Matching a desired elastic constant C13 within a set of crystals of space group P6_3/mmc

The question here is which of 13 crystals of space group P6_3/mmc has an elastic constant C13 of 207.3 GPa, to within 8.0 GPa. I calculated the elastic constant C13 of the candidates one after another with PET-OMAD-S, using UPET. Table 1 lists the mean nearest-neighbour distance of each candidate, taken from earlier calculations.

\begin{tabular}{lr}
\hline
candidate & mean nearest-neighbour distance (Å) \\
\hline
MgTlCl3 & 2.67 \\
WN2 & 1.62 \\
KZnSb & 2.96 \\
ZrOs2 & 2.70 \\
Rb3As & 3.49 \\
KZnAs & 2.79 \\
Ag & 2.86 \\
KZnP & 2.70 \\
Ti3SiC2 & 2.19 \\
Pd2Si & 2.52 \\
K3Sb & 3.50 \\
BaAuSb & 3.02 \\
ReB2 & 1.95 \\
\hline
\end{tabular}

I chose candidates using a trend seen in earlier results for crystals of space group P6_3/mmc: those with a larger mean nearest-neighbour distance mostly have a lower elastic constant C13.

The first candidate was ReB2, for which I obtained an elastic constant C13 of 158.1 GPa.

This is too low, so I turned to a crystal with a smaller mean nearest-neighbour distance: WN2, whose mean nearest-neighbour distance is 1.62 Å. It gave 204.3 GPa.

This crystal is therefore the one I was looking for.